We search 9 films with (100) faces for an electron affinity of 0.872 eV, within 0.090 eV, and calculate the electron affinity for one candidate at a time with r2SCAN in GPAW. Each candidate's band gap is known from earlier calculations. The values are as follows.

```
candidate       crystal structure    film  band gap (eV)
Ga2Te5(100)                  I4/m  11.8 Å           1.21
CsCSN(100)                   Pnma   7.9 Å           4.77
Mg2SeS(100)                  Pmmn   3.8 Å           2.53
Sr2TiSnO6(100)             P4/mbm  11.3 Å           2.97
AlGa4Sb5(100)                Imm2   6.6 Å           0.29
SiO2(100)                P4_12_12  10.1 Å           3.14
Al3As2P(100)                I-4m2   8.0 Å           1.56
CsBaI3(100)                  Pnma   9.1 Å           4.10
ScIn2N3(100)               Cmc2_1   5.3 Å           1.07
```

For films with (100) faces, earlier results link a larger band gap to a smaller electron affinity in most cases, and this guides the choice.

Our first calculation treats Sr2TiSnO6(100) and gives an electron affinity of 3.564 eV. With the result above the target, we turn to a larger band gap. The candidate CsCSN(100) has a band gap of 4.77 eV and gives 0.906 eV. The result falls within the tolerance, so this is the crystal the search is after.